The aim is to find the pressure at which the band gap of SnO (Cmc2_1) reaches 1.00 eV, to within 0.01 eV. This is answered with PBE+D3(BJ) calculations in VASP. The available runs are restricted to 0, 0.5, 1 and 2 GPa.

The first run, at 0 GPa, gives 1.17 eV. Next is 0.5 GPa, which gives 1.12 eV. It was chosen because the first run, at an extreme of the range, gave a value above the target, so only one side of the range was left to search.

Fitting a straight line to the last two results puts the target at roughly 1.70 GPa. The closest setting that can be used is 2 GPa, and it gives 1.00 eV. That lies within tolerance of the target of 1.00 eV, and the search stops after three runs.